Strain along [010] under uniaxial stress needed for a given transverse strain in Ge2N2O (Imm2)

Target for Ge2N2O (Imm2): transverse strain of -0.457 %, tolerance 0.070 %. The setting varied is strain along [010] under uniaxial stress. Calculations use PBEsol+D3(BJ) in VASP. We can compute at -3, -1.5, +1.5 and +3 %, and at no setting in between.

At +3 % the result is -0.681 %. Current result: too low. Because a crystal that is stretched in one direction usually shrinks across it, +1.5 % is the setting to try next. The run gives -0.320 %. The search ends without a match. The target of -0.457 % falls between the results for +1.5 % and +3 %, two neighbouring settings, and both miss the tolerance. +1.5 % comes closest, with -0.320 %. Linear interpolation puts the target near +2.1 %.